This search fixes the biaxial strain in the (0001) plane for which Ni3PtSi4 (R3) reaches a volume per atom of 11.820 Å³, give or take 0.010 Å³. Calculations: PET-OMAD-S, UPET. The only settings we can calculate are -4.5, -3, -1.5 and 0 %.

We begin with 0 %, which yields 12.031 Å³.

So far the value is too high, and stretching a crystal usually gives it more volume. This points to −3 % as the next setting. It gives 11.847 Å³.

Right direction, too short a step. The next run at −4.5 % gives 11.818 Å³.

That is within the tolerance. The search takes three runs in total.

All runs so far appear here in order:

```
strain (%)  volume per atom (Å³)
0                         12.031
−3                        11.847
−4.5                      11.818
```